The aim is to find the biaxial strain in the (0001) plane for which MgCN2 (R-3m) has a mean nearest-neighbour distance of 1.5045 Å, to within 0.0007 Å. Calculations with PBE, carried out in SIESTA, serve this purpose. Calculations can be performed only at the following settings: -1.2, 0, +1.2 and +2.4 %.

An initial calculation at 0 % yields 1.4954 Å. The result so far is too low. The relation that stretching a crystal usually moves its atoms apart determines the side on which the search continues, and the calculation at +1.2 % yields 1.4999 Å. A linear estimate based on the last two results places the target near +2.4 %. The run is therefore made at +2.4 %, the closest available setting, and yields 1.5044 Å. With this result the target of 1.5045 Å is met within the tolerance, and the search is complete.

The table that follows lists each run in the order in which it was made.

| strain (%) | mean nearest-neighbour distance (Å) |
|---|---|
| 0 | 1.4954 |
| 1.2 | 1.4999 |
| 2.4 | 1.5044 |